The question addressed here is at which biaxial strain in the (001) plane the volume per atom of Cr2AlBi (P2_1) reaches 15.67 Å³, within 0.02 Å³. It is answered by LDA calculations in VASP. Runs can be performed at 0, +1, +2 and +3 % and at no other settings.

At +3 %, the first calculation yields 15.80 Å³. The current value is too high. It is known that stretching a crystal usually gives it more volume. The search therefore moves to +1 %, which yields 15.54 Å³.

A linear estimate from the last two runs gives about +2.0 %. Since +2 % is the nearest available setting, it is used next, yielding 15.67 Å³. With this result inside the tolerance, the search ends.